The share of F replaced by Cl at which BaF2 (fluorite) has a maximum zone-centre vibration frequency of 188.2 cm⁻¹ (tolerance 6.0 cm⁻¹) is determined from a series of PBEsol calculations with VASP. Calculations are available only at 0, 25, 62.5, 75 and 100 %.

The first run, at 75 %, gives 209.0 cm⁻¹. The value exceeds the target. One run does not show which way to go, so the next is at 62.5 %, giving 219.6 cm⁻¹.

The straight line through the previous two results meets the target at roughly 100 %, so the next run is at 100 %, the closest setting available. It gives 190.3 cm⁻¹. This satisfies the tolerance for the target value 188.2 cm⁻¹, and the search ends after three runs.